At what biaxial strain in the (001) plane does the strain normal to the plane of Ba2TiNbO6 (P4/mmm) reach 1.4 %, to within 0.1 %? This is answered with a series of PBE calculations in Quantum ESPRESSO. No intermediate settings are available, as runs are limited to -2, -1, +1 and +2 %.

The first run, at -1 %, gives 0.7 %. Because a crystal that is stretched in a plane usually gets thinner across it and the current value is too low, the workflow selects -2 % as the next setting. It returns 1.4 %. As this falls within the tolerance, the search is complete after two runs.